Here the biaxial strain in the (001) plane serves as the setting to be tuned. The goal is a minimum optical phonon frequency of 148.7 cm⁻¹ for CsO2 (I4/mmm), within 2.0 cm⁻¹, as calculated with r2SCAN in VASP 6.6.1. Each calculation must use one of the settings -1.2, 0, +1.2 and +2.4 %. Settings outside this list are not available.

The search begins at 0 %, which gives 135.5 cm⁻¹.

The value falls short of the target. A second setting, -1.2 %, is tried to see how the result responds. It gives 147.9 cm⁻¹. The result meets the target of 148.7 cm⁻¹ within the tolerance. No further run is needed, and the search ends after two runs.